### Screening crystals with the cubic perovskite structure that contain oxygen for a given band gap

Sought: a crystal among 14 crystals with the cubic perovskite structure that contain oxygen with a band gap of 1.71 eV, to within 0.10 eV. Calculations use r2SCAN in the unnamed code, one candidate after another. Earlier calculations give the formation energy of each candidate, as listed below.

\begin{tabular}{lr}
\hline
candidate & formation energy (eV/atom) \\
\hline
AlRuO3 & -1.4182 \\
TiGeO3 & -2.1001 \\
AgWO3 & -1.6042 \\
SrSbO3 & -2.0923 \\
CaNbO3 & -2.9692 \\
SrNbO3 & -3.0919 \\
HfSnO3 & -2.5311 \\
SrZrO3 & -3.5460 \\
PbSbO3 & -1.2107 \\
BaZrO3 & -3.5995 \\
HfGeO3 & -2.2157 \\
ZrGeO3 & -2.1414 \\
SrSnO3 & -2.4494 \\
AlSbO3 & -1.9764 \\
\hline
\end{tabular}

Earlier results for crystals with the cubic perovskite structure that contain oxygen show that those with a higher formation energy mostly have a smaller band gap, and this guides the choice. The first calculation, for SrZrO3, gives 3.90 eV. That is too high, so a crystal with a higher formation energy comes next: HfSnO3, with -2.5311 eV/atom. It gives 2.12 eV. By a straight line through the last two results, the target lies at a formation energy of roughly -2.2973 eV/atom. Next is HfGeO3 (-2.2157 eV/atom), with a result of 1.76 eV. It is therefore the crystal that was sought, and no further candidates need checking.